Biaxial strain in the (001) plane required for a target minimum optical phonon frequency in La3InN (Pm-3m)

For La3InN (Pm-3m), the biaxial strain in the (001) plane that gives a minimum optical phonon frequency of 66.08 cm⁻¹ within 0.60 cm⁻¹ is determined with PET-OMat-S, using UPET 0.3.1. No settings other than 0, +1.5, +3 and +4.5 % can be used for runs.

The initial calculation is performed at 0 % and yields 78.84 cm⁻¹.

The first run was made at one end of the available settings, and its value was too high. Only settings on one side remain, so +1.5 % was run next. It gave 75.49 cm⁻¹.

A linear estimate from the last two runs places the target at about +5.7 %. The run is made at +4.5 %, the nearest available setting, and gives 66.48 cm⁻¹.

This is within the tolerance, and the search ends after three runs.